We search 12 crystals that contain nitrogen for a volume per atom of 15.8 Å³, within 0.2 Å³, calculating one candidate at a time with rVV10 in the unnamed code.

Each candidate's mean atomic mass is known already. These values are listed below.

```
candidate	mean atomic mass (u)
FeSn2C6N6 (P-3)	29.96
AlB5P2N4 (P3m1)	16.58
GaInSbN (R3m)	80.08
NbN (rock salt)	53.46
AgC2N3 (Cmcm)	28.99
H2C9S2N2Cl2 (P-1)	16.07
GaB2PN2 (Amm2)	25.06
AlGaBN3 (P-3m1)	24.92
B4SbN3 (C2/m)	25.88
AlBPN (P3m1)	20.69
B2SbN (Amm2)	39.35
ReBrN (P-6m2)	93.37
```

Since earlier results for crystals that contain nitrogen show that a higher mean atomic mass mostly comes with a larger volume per atom, we choose the next candidate with this in mind.

We start with AlGaBN3 and obtain a volume per atom of 13.9 Å³.

As this falls short, the next choice is B2SbN, whose mean atomic mass of 39.35 u is higher, and its result is 17.6 Å³.

A straight line through the last two results puts the target at a mean atomic mass of about 32.33 u. Of the candidates left, FeSn2C6N6 comes nearest with 29.96 u, and it gives 15.8 Å³.

This is the crystal we were looking for, so the search ends here after three runs.